The question was which of 13 crystals that contain carbon had a mean nearest-neighbour distance of 2.2184 Å, within 0.0080 Å. We calculated the mean nearest-neighbour distance one candidate at a time, with PET-MAD-S 1.6 in UPET.

Each candidate came with a known mean atomic mass, shown below.

| candidate | structure | mean atomic mass (u) |
|---|---|---|
| Ti7NbC4 | R3m | 40 |
| Si2GeC2 | R3m | 31 |
| Hf2CN | C2/m | 96 |
| Zr2CN | P-6m2 | 52 |
| AlInTeC | R3m | 70 |
| Ta2Mo2CN3 | P3m1 | 76 |
| TaMo2CN2 | P3m1 | 69 |
| Ge4SnC | P3m1 | 70 |
| TaNbCN | P321 | 75 |
| Ta5MoC6 | P-3m1 | 89 |
| HfMoCN | R3m | 75 |
| Si7C | R3m | 26 |
| NbV2CN2 | Immm | 39 |

The choice followed earlier results for crystals that contain carbon. In these, the mean nearest-neighbour distance was mostly larger where the mean atomic mass was higher.

Si7C was calculated first. The mean nearest-neighbour distance was 2.1791 Å. The result was below the target. We chose NbV2CN2, whose mean atomic mass was higher at 39 u. It gave 2.0834 Å. The result for NbV2CN2 moved away from the target. This went against the rule of thumb. So mean atomic mass was not all that counted. The search went on. Since the result is too low, a candidate with a higher mean atomic mass was selected, namely AlInTeC (70 u), which gives 2.1916 Å. The linear estimate gave a mean atomic mass of about 78 u. Ta2Mo2CN3, at 76 u, was the nearest candidate left. Its result was 2.1813 Å. Against the rule of thumb, Ta2Mo2CN3 took us further from the target. Clearly mean atomic mass was not the only factor. The search continued. Since the value is too low, the search moves to a higher mean atomic mass. For Ta5MoC6, with 89 u, 2.2166 Å is obtained. This was the one. It met the target of 2.2184 Å, and the search ended after five runs.